The question was which strain along [001] under uniaxial stress gave MgCd2CoO4 (Cm) a volume per atom of 13.69 Å³, within 0.01 Å³. It was answered with calculations using PBEsol in the unnamed code. Only the settings -4.5, -3, -1.5 and 0 % were available for the runs.

At −1.5 %, the first run gave 13.66 Å³. At this point the result was too low. It is known that stretching a crystal usually gives it more volume. The search therefore moved to 0 %, which gave 13.69 Å³. This was within the tolerance of the target, and the search ended after two runs.